# Searching crystals of space group C2/m for a target shear modulus

Among 12 crystals of space group C2/m, we seek one whose shear modulus is 42 GPa within 1 GPa, calculating candidates one by one with PBE+D3(BJ) in the unnamed plane-wave code. Values of the mean nearest-neighbour distance, known from earlier calculations, are given for each candidate in the table below.

```
candidate  mean nearest-neighbour distance (Å)
ZnCdCl4                                  2.511
MgCdI4                                   2.935
LiAsBr4                                  2.658
MgCdCl4                                  2.542
HfPt3Se8                                 2.539
LiAsI4                                   2.876
HfPt3S8                                  2.410
HfSnSeS3                                 2.572
HfPt3Te8                                 2.727
ZrHfS4                                   2.542
ZrHfSi2O8                                1.788
BiSbSe3                                  2.844
```

The choice is guided by earlier results for crystals of space group C2/m: in these, a larger mean nearest-neighbour distance mostly comes with a lower shear modulus.

The first candidate is HfPt3S8, with a shear modulus of 25 GPa.

This is too low, so a crystal with a smaller mean nearest-neighbour distance is next: ZrHfSi2O8, with 1.788 Å. It gives 41 GPa.

This crystal meets the target of 42 GPa, so the search ends after two runs.